We looked for a crystal with a mean nearest-neighbour distance of 2.456 Å, give or take 0.020 Å, among 10 crystals of 5 elements. Candidates were calculated one by one with PBE in VASP. For each candidate, the mean atomic mass is already available:

| candidate | structure | mean atomic mass (u) |
|---|---|---|
| Mn2FeCo2Ni2Cu | P4mm | 58.06 |
| Y2Sc2ZrHfO10 | Cm | 43.59 |
| SrLaNbZnO6 | F-43m | 48.08 |
| Ga2In2SbAs2P | C2 | 83.96 |
| Zn3CdTeSeS2 | Pmm2 | 72.41 |
| BaSrMgWO6 | F-43m | 52.91 |
| Al3In3Bi2SbAs3 | Cm | 99.16 |
| MgCr6Al2GaAs3 | P-6m2 | 52.67 |
| ZrSiGe3SnN8 | Pm | 40.57 |
| SrHfRuPbO6 | Pmmm | 67.04 |

Among crystals of 5 elements, a higher mean atomic mass has mostly gone with a larger mean nearest-neighbour distance in earlier results, and the search uses that as a guide.

Starting with SrLaNbZnO6, we get 2.156 Å. Too low. We move to a higher mean atomic mass and try SrHfRuPbO6 (67.04 u), which gives 2.175 Å. That is too low, so next comes a crystal with a higher mean atomic mass: Ga2In2SbAs2P, at 83.96 u. It gives 2.512 Å. Too high. We move to a lower mean atomic mass and try Zn3CdTeSeS2 (72.41 u), which gives 2.467 Å. The search ends with Zn3CdTeSeS2, at 2.467 Å, which meets the target of 2.456 Å.